### Locating the strain along [010] under uniaxial stress that yields the required minimum direct gap in Si5Ge6Sn (C2)

To find the strain along [010] under uniaxial stress giving Si5Ge6Sn (C2) a minimum direct gap of 0.45 eV (tolerance 0.01 eV), a series of GFN1-xTB calculations was carried out in tblite. Results can only be obtained for 0, +1, +2 and +3 %.

The search begins at +1 %, which gives 0.48 eV. The result exceeds the target, and a second point is needed to see which way to go. At +3 % the value is 0.42 eV. The last two runs, joined by a straight line, reach the target at approximately +2.0 %. The next run is therefore at +2 %, which gives 0.45 eV. As this is within the tolerance around the target, the search ends.